**Tuning the volume per atom of EuTiO3 (cubic perovskite) through the pressure**

Here the task is to find which pressure gives EuTiO3 (cubic perovskite) a volume per atom of 11.980 Å³, within 0.040 Å³, and PET-OMat-S calculations in UPET do the work. Keep in mind, though, that runs are possible at 0, 3, 6, 9 and 12 GPa and nowhere in between.

We start at 0 GPa, which gives 12.169 Å³.

The value so far is too high, and since pressure lowers the volume per atom, the next setting to try is 3 GPa, which gives 11.968 Å³.

So we have hit the target of 11.980 Å³ within the tolerance, and it took two runs in total.

Exactly 11.980 Å³ would come at about 2.82 GPa, interpolating between the runs.